The question addressed is which of 12 crystals that contain aluminium reaches a formation energy of −0.81 eV/atom, within 0.04 eV/atom. The formation energy is obtained candidate by candidate from r2SCAN calculations in VASP 6.6.1. For each candidate, the mean nearest-neighbour distance is available from earlier calculations. The values are as follows.

```
candidate	structure	mean nearest-neighbour distance (Å)
Al2Ga2SbAs2P	Ama2	2.45
Al4CoIr2	R-3m	2.50
Al4CuRu	P4/mmm	2.52
AlIn2Sb2P	P3m1	2.60
AlIn4BBi4P2	C222	2.54
Al5GaSb3As3	P3m1	2.52
Li2AlInSe4	I-4	2.46
Al2PN	Pmn2_1	2.02
AlIn4As4P	Imm2	2.55
Y2Al3InN6	C2/m	2.15
Al3Ga2InAs2P4	Cm	2.39
Ti3Ta3Al2C4	P3m1	2.26
```

The choice of candidates is guided by earlier results for crystals that contain aluminium, in which a larger mean nearest-neighbour distance mostly accompanies a higher formation energy.

For Al5GaSb3As3, the first candidate, the formation energy comes out as −0.37 eV/atom. Since the result is too high, the search moves to a smaller mean nearest-neighbour distance. The candidate Ti3Ta3Al2C4, whose mean nearest-neighbour distance is 2.26 Å, gives −0.81 eV/atom. This crystal therefore meets the target of −0.81 eV/atom, and the search concludes after two runs.